Using PBEsol in CP2K, we search 17 crystals that contain zirconium for one with a formation energy of -3.24 eV/atom, allowing a deviation of 0.10 eV/atom. Candidates are calculated one at a time.

The mean nearest-neighbour distance of each candidate is known from earlier calculations and is listed below.

```
candidate	structure	mean nearest-neighbour distance (Å)
Zr3TiO8	Amm2	2.01
ZrPtGe2	P4/nmm	2.71
ZrHf	WC type	3.13
ZrTaN2	P-6	2.15
ZrHf2TiN4	P2/m	2.21
ZrTa2SiC4	P3m1	2.01
Zr3VRuMoSi3	Pm	2.58
ZrSi4Ge4C	Cm	2.22
Sr2ZrHfO6	R3m	2.18
ZrHf2NbO8	Pmm2	2.06
ZrNbPb2O6	P4mm	2.11
ZrTiO4	I4_1md	1.97
Zr2HfTi4TaSi8	Cm	2.51
ZrTaCN	P4/mmm	2.23
PbZrO3	P4mm	2.15
ZrHf2SnO8	I-42m	2.04
Zr3TiS8	I-42m	2.43
```

The choice of candidate is guided by earlier results for crystals that contain zirconium, in which a larger mean nearest-neighbour distance mostly came with a higher formation energy. We begin with ZrHf. Its formation energy comes out as -0.04 eV/atom. That is too high. Moving to a smaller mean nearest-neighbour distance, we take Zr3TiS8, whose mean nearest-neighbour distance is 2.43 Å. Its result is -1.40 eV/atom. Too high. The next choice is ZrTiO4, with a smaller mean nearest-neighbour distance of 1.97 Å, and it yields -3.26 eV/atom. This crystal is the one we were looking for, so the search ends after three runs.